For Zr3HfO8 (Pmmm), the pressure giving a lattice parameter a of 3.550 Å, with a tolerance of 0.002 Å, was searched for. The calculations were carried out at the PET-MAD-S 1.6 level using UPET 0.3.1. Runs are available at 0, 3, 6 and 9 GPa only.

A first calculation was made at 0 GPa, yielding 3.588 Å. So far the result is too high. It is known that pressure usually shortens the lattice parameters. Accordingly, 6 GPa is chosen as the next setting, and 3.561 Å is obtained.

Drawing a straight line through the last two points yields about 8.4 GPa for the target. The next run was therefore performed at 9 GPa, giving 3.549 Å. This lies within the tolerance, and the search is ended.